The question is which of 10 crystals of four elements reaches a density of 4.1 g/cm³, within 0.2 g/cm³. Each candidate is calculated in turn, with SevenNet-0 in SevenNet 0.13.0. Each candidate's mean atomic mass is already available:

```
candidate            mean atomic mass (u)
Li2TaNbS6 (R3)                         48
GaBPN (P3m1)                           31
TiNbPb2O6 (P4/mmm)                     65
Ti2Ta2PN3 (I4/mmm)                     66
Sr3HfTi2O9 (P4/mmm)                    45
Ag2HgSiTe4 (I-42m)                    119
SrSc2HfO6 (R32)                        45
TiWSi2Ge2 (F222)                       72
Mg2ZnCdO4 (P3m1)                       36
TiNi2MoSi2 (Pmc2_1)                    53
```

Among crystals of four elements, a higher mean atomic mass mostly goes with a higher density, according to earlier results. We use this to choose the next candidate.

Start with TiNbPb2O6. The run gives 8.1 g/cm³. This is too high. The next choice is GaBPN, whose mean atomic mass is lower, at 31 u. It gives 4.2 g/cm³. It meets the target of 4.1 g/cm³ within the tolerance. The search stops after two runs.